Using PBEsol in VASP, we searched for the biaxial strain in the (001) plane that brings the mean nearest-neighbour distance of Li2S (antifluorite) to 2.4370 Å, with a tolerance of 0.0020 Å. Our runs are restricted to -2, -1, 0, +1 and +2 %, which means any answer must come from among these points.

The search opened with a run at +2 %, which gave 2.4739 Å. Since stretching a crystal usually moves its atoms apart, and the value found so far was too high, the search shifted to 0 %, where the result was 2.4486 Å.

From a linear estimate based on the last two runs we expected the target at about -0.9 %, so we ran at -1 %, the closest setting available, and obtained 2.4363 Å. That is close enough to the target of 2.4370 Å, and no further runs were needed.